## Finding the thickness of a film with (11-20) faces at which Al2AsP (R3m) reaches a target band gap

The task is set for Al2AsP (R3m). At which thickness of a film with (11-20) faces does its band gap come to 0.283 eV, within 0.030 eV? Calculations with PBEsol in VASP 6.6.1 are used to answer this. Available settings: 5.9, 9.9, 13.8 and 17.8 Å. No other settings can be run.

First, 9.9 Å is tried. It gives 0.770 eV. This result is too high. To find the direction, a second run is needed. At 13.8 Å, it gives 0.806 eV.

That step led away from the target. The next run is made at 5.9 Å, giving 0.268 eV. This lies within the tolerance of the target. The search is finished after three runs.

The following table shows all runs described so far. Earlier runs are placed first.

```json
[
  {"thickness (Å)": 9.9, "band gap (eV)": 0.770},
  {"thickness (Å)": 13.8, "band gap (eV)": 0.806},
  {"thickness (Å)": 5.9, "band gap (eV)": 0.268}
]
```